### Tuning the minimum direct gap of SrTiO3 (cubic perovskite) through the biaxial strain in the (110) plane

The question was at which biaxial strain in the (110) plane the minimum direct gap of SrTiO3 (cubic perovskite) reached 2.031 eV, within 0.010 eV. We answered it with PBEsol calculations in Quantum ESPRESSO. A prior relaxation with PBE supplied the crystal structures. The available settings were -3.6, -2.4, -1.2 and 0 %. No others could be used.

At -3.6 %, the first run gave 1.936 eV. The first run had used the setting at one end of the range. Its result was too low. Only settings on one side were left. The next was -2.4 %. It gave 2.024 eV. This lay within the tolerance of the target, so we stopped.